**Search over the pressure for a target mean nearest-neighbour distance in AlB2SbP2 (P3m1)**

At which pressure does AlB2SbP2 (P3m1) attain a mean nearest-neighbour distance of 2.1208 Å (tolerance 0.0030 Å)? This is addressed with PBE calculations performed in VASP. Calculations are available only at the following settings: 0, 2.5, 5 and 10 GPa.

The search starts at 0 GPa, giving 2.1357 Å. The result so far is too high. Given that pressure usually brings the atoms closer together, 5 GPa is chosen next and yields 2.1042 Å.

A straight line through the last two runs reaches the target at about 2.4 GPa. The nearest available setting, 2.5 GPa, gives 2.1192 Å. This meets the target of 2.1208 Å within tolerance, and the search stops.

The following table gives each run described above, in the order in which it was made.

```
pressure (GPa),mean nearest-neighbour distance (Å)
0,2.1357
5,2.1042
2.5,2.1192
```